A longitudinal speed of sound of 4.80 km/s, to within 0.10 km/s, is sought among 14 crystals that contain zirconium. Each candidate in turn is calculated with PBEsol in GPAW. For each candidate, the volume per atom is already known from previous calculations and is tabulated below.

| candidate | structure | volume per atom (Å³) |
|---|---|---|
| Zr2GeSnO8 | Cmm2 | 11.708 |
| ZrHfN2 | R-3m | 11.591 |
| ZrAg | P4/nmm | 19.316 |
| Zr2HfN3 | I4/mmm | 11.633 |
| ZrCu2WO6 | R-3 | 11.143 |
| BaZr2PbO6 | Pmm2 | 14.476 |
| SrZrO3 | cubic perovskite | 14.030 |
| Zr3VC4 | Pm-3m | 11.791 |
| ZrGeO4 | Cmmm | 11.109 |
| ZrSiN2O | Cc | 15.330 |
| CaZrSeO2 | P4/mmm | 18.060 |
| ZrHfSi2S2 | Imma | 16.411 |
| ZrHfN2 | P4/mmm | 11.584 |
| ZrVC2 | P4/mmm | 10.833 |

Previous work on crystals that contain zirconium shows that a larger volume per atom usually goes with a lower longitudinal speed of sound. Within crystals that contain zirconium, this serves as a guide when choosing which candidate to calculate.

For ZrSiN2O, the first candidate, the longitudinal speed of sound comes out at 7.39 km/s. The result is above the target, which points to a crystal with a larger volume per atom. ZrAg, whose volume per atom is 19.316 Å³, gives 4.78 km/s. This is the crystal sought, as its value is close enough to 4.80 km/s.